This entry seeks, among 15 crystals of four elements, one with a density of 4.29 g/cm³, within 0.20 g/cm³. The density is calculated for one candidate at a time with PET-MAD-S 1.6+D3(BJ) in UPET.

The table lists the candidates with their known mean atomic masses.

| candidate | structure | mean atomic mass (u) |
|---|---|---|
| CsLaNF | R3m | 76 |
| AgAuIBr | P3m1 | 128 |
| Cs2AgBiCl6 | P4/mmm | 80 |
| BiPTe2Se | R3m | 115 |
| Al4SbAs2P | Aem2 | 51 |
| LiYPCl | R3m | 41 |
| La3AgSiS7 | P6_3 | 65 |
| Cs2Ba2Br3Cl3 | Pmm2 | 89 |
| H25C23NO4 | P-1 | 7 |
| Cu2WSe2S2 | Cmm2 | 76 |
| Li2YBiS4 | C2/m | 55 |
| LiGa2AgTe4 | I-4 | 96 |
| Zn3CdSeS3 | P3m1 | 60 |
| MgZn3Hg2O6 | C2 | 60 |
| WMoSe3S | P3m1 | 91 |

Earlier results for crystals of four elements show that those with a higher mean atomic mass mostly have a higher density. This guides the choice among the candidates. The first candidate is CsLaNF, with a density of 5.71 g/cm³. Since the result exceeds the target, Al4SbAs2P follows, its mean atomic mass being lower at 51 u. The result is 3.63 g/cm³. The value is below the target. A candidate with a higher mean atomic mass, Zn3CdSeS3 at 60 u, gives 4.70 g/cm³. Linear estimate: a mean atomic mass near 57 u. The closest remaining candidate is Li2YBiS4, at 55 u, with a result of 4.48 g/cm³. This crystal matches the target of 4.29 g/cm³ and is the one that was looked for. The search ends after four runs.